Screening crystals of three elements for a target maximum instantaneous d-shell moment

From a set of 11 crystals of three elements, a crystal with a maximum instantaneous d-shell moment of 1.7 μB is sought, with a tolerance of 0.1 μB. The maximum instantaneous d-shell moment is computed for one candidate at a time using PBEsol+DMFT in w2dynamics. The atomic positions and cell parameters were fixed at the result of a preceding relaxation with PBEsol. The DMFT results are for the paramagnetic state at 600 K.

The maximum lasting d-shell moment of each candidate is known from earlier calculations and is listed below.

```
candidate,structure,max. lasting moment of a d shell (μB)
Mn3Ge2Pb,P6/mmm,2.0
Ga2Fe4Co,R-3m,1.9
MgTiN2,I-42d,0.0
CoNi3Ag4,R3m,1.6
ZrTaV4,I2_12_12_1,0.3
FeCo4Ni3,P-6m2,2.0
Nd2NiO4,I4/mmm,1.8
Co3Ni2Cu3,P2/m,1.2
MnCrB2,I-4m2,1.0
NbVN2,P3m1,0.3
Lu2CuO4,I4/mmm,0.2
```

For crystals of three elements, previous results indicate that the maximum instantaneous d-shell moment is mostly larger where the maximum lasting d-shell moment is larger. The next candidate is chosen on this basis.

The first candidate is Nd2NiO4, whose maximum instantaneous d-shell moment comes out as 1.9 μB. Being above the target, this result points to a crystal with a smaller maximum lasting d-shell moment. CoNi3Ag4, whose maximum lasting d-shell moment is 1.6 μB, gives 1.9 μB. Since the result exceeds the target, the next candidate should have a smaller maximum lasting d-shell moment. Co3Ni2Cu3, at 1.2 μB, is selected and yields 1.7 μB. This crystal meets the criterion, and no further candidates need to be examined.